To identify a crystal with a minimum optical phonon frequency of 16.8 cm⁻¹ (tolerance 4.0 cm⁻¹) among 9 crystals that contain indium, r2SCAN+D3(BJ) calculations were run in the unnamed plane-wave code for one candidate at a time.

The table below gives the bulk modulus for each candidate, as obtained in previous calculations.

```json
[
  {"candidate": "Al3Ga2InP6", "structure": "P31m", "bulk modulus (GPa)": 88.2},
  {"candidate": "Sc3In2N5", "structure": "I4/mmm", "bulk modulus (GPa)": 206.8},
  {"candidate": "GaInN2", "structure": "R-3m", "bulk modulus (GPa)": 214.8},
  {"candidate": "In4AsP3", "structure": "Cm", "bulk modulus (GPa)": 67.9},
  {"candidate": "ScGaIn2O6", "structure": "R3", "bulk modulus (GPa)": 193.1},
  {"candidate": "In4Se3S", "structure": "P3m1", "bulk modulus (GPa)": 27.8},
  {"candidate": "ZnGaIn3CdO8", "structure": "R3m", "bulk modulus (GPa)": 159.6},
  {"candidate": "ScInN2", "structure": "R-3m", "bulk modulus (GPa)": 205.1},
  {"candidate": "InSbTeSe2", "structure": "R3m", "bulk modulus (GPa)": 34.7}
]
```

Earlier results for crystals that contain indium showed that those with a higher bulk modulus mostly had a higher minimum optical phonon frequency. This guided the choice of candidates.

The initial candidate, ScInN2, gave a minimum optical phonon frequency of 142.2 cm⁻¹. The value was above the target. A crystal with a lower bulk modulus, In4Se3S at 27.8 GPa, was calculated next and yielded 17.7 cm⁻¹. This crystal was therefore the one sought, and the search ended.